# Control of the quasiparticle mass enhancement of Ni3Ge (Cu3Au type) through the share of Ge replaced by Ga

To find the share of Ge replaced by Ga that gives Ni3Ge (Cu3Au type) a quasiparticle mass enhancement of 1.72 within 0.01, I ran a series of PBEsol+DMFT calculations with w2dynamics. Before these calculations, I relaxed the crystal structures with r2SCAN. DMFT describes the paramagnet at 600 K. Only a fixed set of settings could be run, namely 0, 33.3, 66.7 and 100 %.

The first run, at 33.3 %, gave 1.61.

As the result was below the target and its direction of change was not yet known, I tried 100 % next and obtained 1.72.

This is within the tolerance, so the search ended there after two runs.